To find which of 12 crystals of two elements reaches a band gap of 7.472 eV to within 0.200 eV, candidates were calculated in turn using r2SCANh as implemented in the unnamed plane-wave code. All calculations start from geometries that had been relaxed with PBEsol.

The mean atomic mass of each candidate is already known and is listed in the following table.

| candidate | structure | mean atomic mass (u) |
|---|---|---|
| SiO2 | Pbcn | 20 |
| GeO2 | P4_2/mnm | 35 |
| GeO2 | I-42d | 35 |
| In2S3 | Imm2 | 65 |
| GeO2 | Pbcn | 35 |
| SnO2 | P3_221 | 50 |
| TiO2 | Fd-3m | 27 |
| Li2O | Pn-3m | 10 |
| Cu2O | Pn-3m | 48 |
| TiO2 | P3_221 | 27 |
| GeO2 | rutile | 35 |
| SiO2 | P3_221 | 20 |

Among crystals of two elements, a higher mean atomic mass has in earlier results mostly gone with a smaller band gap, which served as a guide in choosing the next candidate. A calculation for SnO2, the first candidate, yields 3.166 eV. As the value is below the target, SiO2 (Pbcn) is chosen next for its lower mean atomic mass of 20 u, and it gives 7.562 eV. After two runs, SiO2 (Pbcn) gives 7.562 eV, which satisfies the target.